Crystals that contain cadmium: selection by minimum direct gap

Candidates: 12 crystals that contain cadmium. Target minimum direct gap 3.12 eV ± 0.07 eV. One calculation per candidate, WC, SIESTA. Before the runs, all structures had been relaxed with r2SCAN. Mean atomic mass is available for every candidate:

```
candidate          mean atomic mass (u)
HfCdO3 (I4/mcm)                    67.8
Al4CdO7 (C2/c)                     27.7
CdTiO3 (I4/mcm)                    41.7
Mg2Cd2Te3S (Pmm2)                  86.0
Mg2Cd6Se5S3 (Cm)                   75.9
LaCdPO (R-3m)                      74.6
Cd5Te3Se2 (Cm)                    110.3
MgZn2CdS4 (P3m1)                   49.5
ZnCdSiGeO6 (R3)                    37.4
MgCd2S3 (Pmn2_1)                   57.6
Cd6TeS5 (C2)                       80.2
MgZn2CdSi2O8 (C2)                  32.3
```

Guide for the search: in earlier results for crystals that contain cadmium, minimum direct gap mostly falls as mean atomic mass rises, a higher mean atomic mass going with a smaller minimum direct gap.

Run 1, LaCdPO: minimum direct gap 1.49 eV.

Below target, so lower mean atomic mass next: Al4CdO7, mean atomic mass 27.7 u, gives 3.09 eV.

Accepted as the crystal looked for. Total: two runs.